Target: a mean nearest-neighbour distance of 2.498 Å ± 0.002 Å for Si3Ge9Sn4 (P3m1), by adjusting the strain along [0001] under uniaxial stress. Calculations: PBEsol, GPAW. Settings available for runs: -1.5, 0, +1.5 and +3 %. Intermediate values are not covered.

We start at +3 % and obtain 2.510 Å. The current result is too high, and stretching a crystal usually moves its atoms apart. The search therefore moves to +1.5 % and obtains 2.499 Å. This meets the target of 2.498 Å within tolerance, and the search ends after two runs in total.